In this exercise, the thickness of a film with (10-10) faces is varied until the band gap of MgTe (wurtzite) lies within 0.002 eV of 2.590 eV. The band gap is calculated with PBE+D3(BJ) in SIESTA. Keep in mind that calculations are possible at 4, 7.9, 11.9 and 15.8 Å only.

The search begins at 11.9 Å, which gives 2.586 eV. At this point the result is too low, but one run cannot show the direction. A second run at 4 Å yields 3.002 eV. With the target between the values at 4 Å and 11.9 Å, a run at 7.9 Å, which lies between them, gives 2.591 eV. This result lies within the tolerance, and the search ends here.